The aim is to find, among 12 crystals of three elements, one with a minimum direct gap of 1.97 eV to within 0.10 eV. Candidates are calculated one after another using PBEsol0 in the unnamed plane-wave code. The crystal structures were relaxed beforehand with PBEsol. The mean atomic mass is already known for every candidate and is listed below.

```
candidate  structure  mean atomic mass (u)
ZnCdO2          P3m1                  52.4
Li3PS4         I-42m                  22.5
Mg2SeS          P3m1                  39.9
Li5BrCl4      I4/mmm                  25.6
NaNbS3           R3c                  42.4
AlGa5N6           R3                  38.3
Rb4PdPt         R-3m                 107.2
GaInN2            Cm                  53.1
ScNbO4         I-4m2                  33.6
Cu5BrCl4      I4/mmm                  53.9
NbGaO4         I-4m2                  37.8
Cd2SeS          P3m1                  84.0
```

For crystals of three elements, earlier results indicate that the minimum direct gap is mostly smaller where the mean atomic mass is higher. This trend guides the choice. First in line is NbGaO4. Its calculated minimum direct gap is 4.18 eV. A higher mean atomic mass is needed after this high result, and Cu5BrCl4, at 53.9 u, is calculated next, giving 4.28 eV. Against expectation from the mean atomic mass, the value for Cu5BrCl4 lies further from the target. Other factors evidently play a part, and the search continues. A higher mean atomic mass is needed after this high result, and Cd2SeS, at 84.0 u, is calculated next, giving 2.25 eV. This is too high, so a crystal with a higher mean atomic mass comes next: Rb4PdPt, whose mean atomic mass is 107.2 u. It gives 1.98 eV. The result matches the target of 1.97 eV within the tolerance, so this is the crystal that was looked for.